The ionisation energy of WO2 (P6_3/mmc) should come to 7.101 eV, give or take 0.010 eV. We vary the number of layers and compute the ionisation energy with PBE0@PBE in GPAW. Before the calculations, the structures were relaxed with rev-vdW-DF2. The available settings are 1, 2, 3 and 4 layers. No other settings can be run.

We start at 2 layers. The result is 6.929 eV.

The value is too low, but the direction is not yet known. A second run at 1 layer gives 7.105 eV. The value is close enough. The search ends after two runs.